We calculate the density of 12 crystals of space group Amm2 that contain oxygen one by one with r2SCAN in VASP until one lands within 0.1 g/cm³ of 8.3 g/cm³. We have the mean atomic mass for all candidates in advance, as listed here.

| candidate | mean atomic mass (u) |
|---|---|
| W3MoO12 | 52.47 |
| KHf2BiO6 | 70.11 |
| HfTiAl4O10 | 30.89 |
| BaCaHf2O6 | 63.04 |
| K2TaBiO6 | 56.41 |
| HfTiSn2O6 | 55.98 |
| K2NbSbO6 | 38.89 |
| HfTiPb2O6 | 73.68 |
| Ba2TaBiO6 | 76.06 |
| HfTiGe2O6 | 46.76 |
| Zr3GeO8 | 39.52 |
| KYHf2O6 | 58.10 |

The choice draws on earlier results for crystals of space group Amm2 that contain oxygen: where the mean atomic mass is higher, the density is mostly higher as well.

1. The first candidate is Zr3GeO8, with a density of 5.9 g/cm³.
2. Below target. Next comes KHf2BiO6, with a higher mean atomic mass (70.11 u), and the result is 8.3 g/cm³.

This crystal satisfies the target of 8.3 g/cm³ within the tolerance, and the search closes after two runs.